### A search of crystals that contain antimony for a prescribed Fermi velocity

This section searches 11 crystals that contain antimony for a Fermi velocity of 8.309 ×10⁵ m/s within 0.200 ×10⁵ m/s, calculating one candidate at a time with PBE in GPAW 26.7.0.

From earlier calculations, the mean nearest-neighbour distance of the candidates is as follows.

| candidate | mean nearest-neighbour distance (Å) |
|---|---|
| AuSbS2 (R-3m) | 2.7482 |
| MoSb (WC type) | 2.7385 |
| InSb (P4/mmm) | 3.3285 |
| NiAgSb2 (P-3m1) | 2.6821 |
| InSb (NiAs type) | 3.0769 |
| VWSb2 (P-6m2) | 2.7154 |
| ZnSiSbP (R3m) | 2.4353 |
| HgGeBiSb (R3m) | 2.7987 |
| ZnSiSbP (Pmm2) | 2.4187 |
| ZrHgSbN (P3m1) | 2.3023 |
| Ni2SbAs (P-6m2) | 2.4940 |

Among crystals that contain antimony, a larger mean nearest-neighbour distance has mostly gone with a higher Fermi velocity in earlier results, and the choice is made accordingly.

For HgGeBiSb, the first candidate, the calculation gives 4.314 ×10⁵ m/s. Too low a result calls for a larger mean nearest-neighbour distance. The candidate InSb (P4/mmm), at 3.3285 Å, gives 9.443 ×10⁵ m/s. The result exceeds the target. The next candidate is therefore InSb (NiAs type), whose mean nearest-neighbour distance is smaller at 3.0769 Å. Its result is 8.562 ×10⁵ m/s. The three runs made did not yield the wanted crystal. Its mean nearest-neighbour distance is expected to lie between 2.7987 Å and 3.0769 Å, an estimate based on the results so far and on the rule that directed the search. Every untried candidate lies outside this interval. The closest value obtained was 8.562 ×10⁵ m/s, for InSb (NiAs type).